Picking one of the crystals that contain silicon by its mean nearest-neighbour distance

Our question: which of 17 crystals that contain silicon has a mean nearest-neighbour distance of 2.4521 Å, within 0.0300 Å? We calculate the mean nearest-neighbour distance for one candidate at a time, with PET-OMAD-S in UPET 0.3.1.

Each candidate's mean atomic mass is known in advance. The table gives it:

```
candidate	mean atomic mass (u)
Pt2Si3 (P6_3/mmc)	94.88
ZrSi3O8 (Cmmm)	25.29
SiGeSnN4 (Pm)	39.35
SiO2 (Pna2_1)	20.03
Ru2Si (Pnma)	76.74
Mg2SiGeN4 (P2_1)	25.67
Si5Ge2 (R3m)	40.81
TaSiC2 (P6_3mc)	58.26
Si3Ge (P3m1)	39.22
Y2Al2SiGe (C2/m)	55.42
Si2Ge3 (R-3m)	54.81
Si2GeSn3N8 (Pm)	42.64
TaSiGe (Pmc2_1)	93.89
SiGePbN4 (I2_12_12_1)	51.99
W5Si9Ge (Imm2)	82.97
MgZn3Si4N8 (P1)	27.80
Ti2NbVSi4 (Pmmm)	43.99
```

We can use a trend seen in crystals that contain silicon. Those with a higher mean atomic mass mostly have a larger mean nearest-neighbour distance. We start with Si2GeSn3N8. The result is 1.8423 Å. Since the value is too low, a crystal with a higher mean atomic mass is chosen next. This is W5Si9Ge, with 82.97 u, and it gives 2.5909 Å. A linear estimate from the last two results points to a mean atomic mass near 75.49 u. The closest remaining candidate is Ru2Si, with 76.74 u. Its result is 2.4417 Å. So this is the crystal that matches the target of 2.4521 Å. The search ends.